Among 12 crystals of space group C2, a crystal with a band gap of 1.931 eV, within 0.200 eV, is sought. Candidates are calculated one after the other with rSCAN in GPAW 26.7.0. Before the values were calculated, the structures were relaxed with PBEsol.

Each candidate is listed below with its mean atomic mass, which was known beforehand.

```
candidate    mean atomic mass (u)
TaVSi2Ge2                      72
LuYSi2O7                       39
YAlN2                          36
SiGeSn2O8                      39
NaGaSiGeO6                     29
HfSi3Ge2N8                     37
CsRbGeI3Br3                   101
GaAlN2                         31
ZrHfSe2S2                      82
TiTaSi2Ge2                     72
YScSi2O7                       27
HfTaSi2Ge2                     93
```

For crystals of space group C2, it is known from earlier results that a higher mean atomic mass mostly goes with a smaller band gap. Candidates are chosen with this in mind.

A first calculation was made for HfSi3Ge2N8, giving 2.443 eV. The last result lies above the target, which points to a crystal with a higher mean atomic mass. LuYSi2O7, at 39 u, produces 5.423 eV. The result for LuYSi2O7 moved away from the target, against the rule of thumb, so the mean atomic mass is evidently not all that counts. The search was continued. Since the result was too high, ZrHfSe2S2 was chosen next for its higher mean atomic mass of 82 u. A value of 1.903 eV was obtained. Since this crystal meets the target, it is taken as the result of the search, which required three runs.